Matching a target minimum direct gap within crystals that contain nitrogen

Among 11 crystals that contain nitrogen, we look for a minimum direct gap of 3.25 eV, within 0.09 eV, by computing one candidate at a time with LDA in SIESTA 5.4.2. We relax all crystal structures with r2SCAN+rVV10 before these calculations. The following table gives the known mean atomic mass of each candidate.

| candidate | structure | mean atomic mass (u) |
|---|---|---|
| GaBN2 | Aem2 | 27.14 |
| BN | P-6m2 | 12.41 |
| Ga2NCl | P-6m2 | 47.23 |
| AlBN2 | Aem2 | 16.45 |
| InBN2 | Aem2 | 38.41 |
| AlBN2 | Pmma | 16.45 |
| Al3B4N7 | Cm | 15.87 |
| ScBN2 | Pmma | 20.95 |
| B6AsN5 | R32 | 17.48 |
| GaBN2 | Pmma | 27.14 |
| InB2N3 | Fmm2 | 29.74 |

The choice of candidates follows a trend seen in earlier results for crystals that contain nitrogen. In these, a higher mean atomic mass usually comes with a smaller minimum direct gap. ScBN2 comes first, with a calculated minimum direct gap of 1.21 eV. A lower mean atomic mass should raise the result, so we calculate BN, with 12.41 u, and find 4.28 eV. From a straight line through the two most recent results, the target corresponds to a mean atomic mass of about 15.28 u. The closest remaining crystal is Al3B4N7 (15.87 u), with a result of 3.32 eV. This makes it the crystal sought, and the search stops here.